For Si2PbC3 (P3m1) I look for the pressure at which the volume per atom comes to 12.591 Å³, within 0.020 Å³, using PBEsol calculations in GPAW 26.7.0. I can only run the calculation at 0, 1.5, 3 and 6 GPa, so I will restrict the search to these settings.

At 6 GPa I obtain 12.300 Å³. I have a value that is too low. Because pressure lowers the volume per atom, the next setting to try is 3 GPa, and it yields 12.499 Å³.

From a straight line through the two latest points I estimate about 1.6 GPa. So I run at 1.5 GPa, the nearest setting available, and find 12.605 Å³. The result lies within the tolerance of the target, so I am done after three runs.

All the runs I went through are set out below in the order in which they were done.

```
pressure (GPa)	volume per atom (Å³)
6	12.300
3	12.499
1.5	12.605
```